Value of the strain along [1-100] under uniaxial stress for a chosen uniaxial stress in SiTe2 (CdI2 type)

Which strain along [1-100] under uniaxial stress gives SiTe2 (CdI2 type) a uniaxial stress of -0.7 GPa, within 0.1 GPa? Runs with r2SCAN+D3(BJ) in the unnamed code settle the question. Calculations are available only at the following settings: -2.4, -1.2, +1.2 and +2.4 %.

The search begins at +2.4 %, with a result of 1.4 GPa.

The value so far is too high. Since more stretching needs more tensile stress, the next run uses +1.2 %, which gives 0.7 GPa.

By a linear estimate, the target lies at about -1.2 %. The next run uses the nearest available setting, -1.2 %, and gives -0.6 GPa.

With this value inside the tolerance, the search is complete after three runs.